This entry seeks the biaxial strain in the (11-20) plane at which AlInAs2 (P3m1) has a density of 4.728 g/cm³. A deviation of 0.009 g/cm³ is accepted. The runs use LAK in VASP. Runs are available only at the following settings: -3, -2, -1 and 0 %.

Run one is at 0 %. It gives 4.550 g/cm³. The value so far is too low. It is known that stretching a crystal usually lowers its density. The next setting is chosen on the side this points to. That setting is -2 %. It gives 4.676 g/cm³. By a linear estimate, the target lies near -2.8 %. The next run uses -3 %, which is nearest. It gives 4.731 g/cm³. This is close enough to the target. No further runs are needed.